Which of 10 films that contain vanadium has a density of states near the Fermi level of 0.65 states/eV per atom, within 0.03 states/eV per atom? The density of states near the Fermi level is calculated for one candidate at a time with PBEsol in GPAW 26.7.0.

From earlier calculations, the mean nearest-neighbour distance of every candidate is already known:

| candidate | crystal structure | film | mean nearest-neighbour distance (Å) |
|---|---|---|---|
| VAlFeCo(110) | F-43m | 4.0 Å | 2.278 |
| VMnO4(100) | Cmmm | 6.3 Å | 1.810 |
| TaVRu2(110) | P4/mmm | 10.3 Å | 2.558 |
| TaVC2(110) | P4/mmm | 6.5 Å | 2.085 |
| ZrVP(100) | Pnma | 13.1 Å | 2.486 |
| V3P2S(10-10) | – | 8 Å, S at the surface | 2.321 |
| Ta2NbV2C5(001) | Immm | 23.0 Å | 2.138 |
| ScVSiGe(010) | Pmc2_1 | 15.2 Å | 2.514 |
| HfVPb(001) | – | 7 Å, Pb at the surface | 2.760 |
| VSiC2(11-20) | P3m1 | 4.7 Å | 1.847 |

Earlier results for films that contain vanadium show that those with a larger mean nearest-neighbour distance mostly have a higher density of states near the Fermi level. This rule guides the choice of the next candidate.

We start with VAlFeCo(110), which gives 0.90 states/eV per atom. The value exceeds the target, so a crystal with a smaller mean nearest-neighbour distance comes next. For TaVC2(110), with 2.085 Å, the result is 0.64 states/eV per atom. No further crystals need to be checked, because this result is within the tolerance. This crystal is the one that was looked for.